Search for WSe2 (P6_3/mmc): at what uniaxial strain along z is the minimum direct gap equal to 1.49 eV, within 0.01 eV? Each run is a PBEsol calculation in the unnamed plane-wave code. Runs are available only at -3, -2.4, -1.8, -1.2, -0.6 and 0 %.

At 0 %, the first run gives 1.65 eV.

The first run used the setting at the end of the range, and its value was too high. Only settings on one side remain. The next run uses -1.8 % and gives 1.55 eV.

By a straight line through the last two results, the target lies near -2.88 %. So the next run is at -3 %. It gives 1.49 eV.

This is within the tolerance. The search ends.